At which biaxial strain in the (0001) plane does the volume per atom of NbVCN (P3m1) reach 10.063 Å³, within 0.040 Å³? Calculations with PBEsol in Quantum ESPRESSO can answer this. Runs were possible at a fixed set of settings only. These were -3, -1.5, 0, +1.5 and +3 %.

A first calculation at 0 % gives 9.636 Å³. The current value is too low. Here the physics helps, since stretching a crystal usually gives it more volume. The next setting is therefore +1.5 %. It gives 9.849 Å³. Draw a straight line through the last two points. It reaches the target near +3.0 %. At +3 %, the nearest option, the result is 10.057 Å³. The target is reached, and the search ends after three runs.

All of these runs are collected in the table below. They appear in the order they were made.

| strain (%) | volume per atom (Å³) |
|---|---|
| 0 | 9.636 |
| 1.5 | 9.849 |
| 3 | 10.057 |